Find the pressure at which As (Cmce) has a volume per atom of 21.4 Å³, within 0.1 Å³. The runs use PBE+D3(BJ) in VASP 6.6.1. The search is restricted to 0, 0.5, 1 and 2 GPa, since no other settings can be run.

The first run, at 0 GPa, gives 21.7 Å³. With the value too high and given that pressure lowers the volume per atom, the search moves to 0.5 GPa. Result: 21.4 Å³. This lies within the tolerance, so the search ends after two runs.